I looked for a crystal among 15 crystals that contain nitrogen whose band gap is 5.7 eV to within 0.2 eV, computing one at a time with HSE06 in VASP. The structures were relaxed with LDA beforehand. The mean atomic mass is already known for each candidate:

```
candidate    structure  mean atomic mass (u)
Os2P2NCl            Pc                 81.98
Sc2InN3           P3m1                 41.13
Hf3Ge3N8            Pm                 61.82
Ge3Sn3N8            Pm                 49.01
Ge2N2O          Cmc2_1                 37.85
ScAlN2           P-6m2                 24.99
ScAl3N4          P-43m                 22.74
Al3Ga5Sb5N3       P3m1                 67.52
AlN           wurtzite                 20.49
GaBiN2            P3m1                 76.68
GaN           wurtzite                 41.87
ScIn3N4             Cm                 55.68
GaAl3N4          P-43m                 25.84
BN            wurtzite                 12.41
Sc3InN4          Pm-3m                 38.21
```

For crystals that contain nitrogen, previous calculations show mean atomic mass and band gap mostly moving in opposite directions: a higher mean atomic mass, a smaller band gap. The choice follows from that.

I started with Os2P2NCl. Its band gap comes out as 0.9 eV. As the value fell short of the target, GaAl3N4, whose mean atomic mass is lower at 25.84 u, was calculated next and gave 4.7 eV. Fell short. Next, AlN, whose mean atomic mass is lower at 20.49 u, gives 5.8 eV. This crystal fits, so the search stops.